# Screening crystals that contain lead for a given band gap

Which of 13 crystals that contain lead has a band gap of 0.636 eV, within 0.100 eV? We answer this by calculating the band gap of one candidate after another with PBE in VASP 6.6.1. Earlier calculations give the formation energy for every candidate, as listed in the following table.

```
candidate            formation energy (eV/atom)
Pb6Te3Se2S (C2/m)                       -0.4745
BaAl2PbO6 (R32)                         -2.1659
HfPbO2F2 (R3m)                          -2.8168
ZrTi2PbS6 (P4/mmm)                      -0.7696
Ba2Sn3PbO9 (P4/mmm)                     -1.9147
Mn2NiAuPb2 (R3m)                         0.1691
ZrAl2PbO6 (P4/mmm)                      -2.5174
Si4GePbN8 (Pm)                          -0.4379
NbGaPb2O6 (P4/mmm)                      -1.8546
HfPb3F10 (Pmmm)                         -2.7974
Hg6PbTe7 (R3m)                          -0.1633
Sn4PbTe4S (R3m)                         -0.3264
Ge3PbTe4 (Cmmm)                         -0.1319
```

Earlier results for crystals that contain lead link a higher formation energy to a smaller band gap in most cases, and the candidates are chosen accordingly.

For Hg6PbTe7, the first candidate, the band gap comes out as 0.000 eV. Since the result falls short of the target, the next candidate has a lower formation energy. This is ZrTi2PbS6 (-0.7696 eV/atom), which gives 0.000 eV. Being below the target, the result calls for a lower formation energy. The next candidate, Ba2Sn3PbO9 at -1.9147 eV/atom, gives 0.657 eV. This crystal is therefore the one sought, found after three runs.